We calculate the effective hole mass of 11 crystals of four elements one after the other with mBJ in VASP, until a value lies within 0.030 mₑ of 0.536 mₑ. The geometries come from a prior relaxation with LDA. Earlier calculations already provide the minimum direct gap for each candidate. These values are:

\begin{tabular}{lr}
\hline
candidate & minimum direct gap (eV) \\
\hline
Zr2SiGeO8 (C2/m) & 2.80 \\
SrCaHf2O6 (I-42m) & 5.85 \\
TiSnPb2O6 (P4mm) & 2.68 \\
ScAlInN3 (P3m1) & 3.18 \\
HfTiPb2O6 (P4mm) & 2.62 \\
Y2Sc4InN7 (Cm) & 1.85 \\
Al5SbAs2P2 (I-4m2) & 1.71 \\
ZrTiGe2O6 (I4mm) & 3.25 \\
TaAlSn2O6 (P4/mmm) & 1.72 \\
TaAlGe2O6 (Fm-3m) & 2.90 \\
ZrSnPb2O6 (R3m) & 4.04 \\
\hline
\end{tabular}

For crystals of four elements, earlier results indicate that the effective hole mass is mostly larger where the minimum direct gap is larger. The choice of candidates follows this trend. The search begins with Zr2SiGeO8, which gives 2.080 mₑ. Above target, so the search moves to Al5SbAs2P2, with a smaller minimum direct gap (1.71 eV), and obtains 0.438 mₑ. A linear estimate from the last two results points to a minimum direct gap near 1.78 eV. The closest remaining candidate is TaAlSn2O6, at 1.72 eV, with 0.448 mₑ. The result falls short of the target. Moving to a larger minimum direct gap, we take Y2Sc4InN7 (1.85 eV), which gives 0.716 mₑ. With four runs completed, the results and the guiding rule narrow the minimum direct gap of the wanted crystal to the range from 1.72 eV to 1.85 eV. The candidate list contains no untried crystal in this range, so the search ends here. The nearest result was 0.448 mₑ, for TaAlSn2O6.